This section describes a search for the biaxial strain in the (001) plane at which the calculated density of Rb2HgF4 (I4/mmm) equals 5.178 g/cm³ within 0.009 g/cm³. All runs used PBEsol as implemented in GPAW 26.7.0. Runs are available at -2.25, -1.5, -0.75 and 0 % and at no other settings.

The first run, at -2.25 %, gives 5.297 g/cm³. The current value is too high. As stretching a crystal usually lowers its density, the appropriate next setting is -1.5 %, and this yields 5.252 g/cm³. The last two values, joined by a straight line, point to about -0.27 %. Since 0 % is the closest available setting, it was used next and gives 5.160 g/cm³. Since the target is bracketed by the runs at -1.5 % and 0 %, the next calculation was made at -0.75 %, within this interval, and yields 5.206 g/cm³. The search ends without a setting inside the tolerance. The results for -0.75 % and 0 %, which are neighbours in the list of available settings, bracket the target of 5.178 g/cm³. The nearer result is that for 0 %, namely 5.160 g/cm³, and a straight line between the two would meet the target at about -0.29 %.